Which of 9 crystals that contain oxygen has a density of 8.808 g/cm³, within 0.200 g/cm³? The density is calculated with PBE+SOC in the unnamed code, one candidate at a time.

Below, each candidate is listed with its known mean atomic mass.

| candidate | structure | mean atomic mass (u) |
|---|---|---|
| SrTiO3 | cubic perovskite | 37 |
| GdO | CsCl type | 87 |
| CuO | zinc blende | 40 |
| NiO | rock salt | 37 |
| SnO | zinc blende | 67 |
| ZrO2 | Pm | 41 |
| SrO | zinc blende | 52 |
| CuCrO2 | R-3m | 37 |
| CuCrO2 | R3m | 37 |

The choice among crystals that contain oxygen is guided by earlier results. Within crystals that contain oxygen, a higher mean atomic mass mostly comes with a higher density. The search starts with SrTiO3, which gives 4.995 g/cm³. Since the value is below the target, SnO is chosen for its higher mean atomic mass of 67 u. Its result is 5.451 g/cm³. Too low, so the search moves to a higher mean atomic mass. GdO, with 87 u, gives 10.316 g/cm³. Closest result: GdO, with 10.316 g/cm³. According to the results and the search rule, the wanted mean atomic mass lies between 67 u and 87 u. None of the untried candidates has a value there.